### Lattice parameter a of Si3GeO8 (C2/m) as a function of share of Si replaced by Hf

At which share of Si replaced by Hf does the lattice parameter a of Si3GeO8 (C2/m) reach 8.879 Å, to within 0.040 Å? Calculations with PBEsol in VASP answer this. The available settings are 0, 33.3, 66.7 and 100 %, and no others.

The search begins at 33.3 %, which gives 8.658 Å. This falls short, but a single run gives no direction. A second run, at 100 %, gives 9.373 Å. Drawing a straight line through the last two results puts the target near 54 %. At 66.7 %, the nearest available, the value is 8.904 Å. The result is within the tolerance. The search is complete after three runs.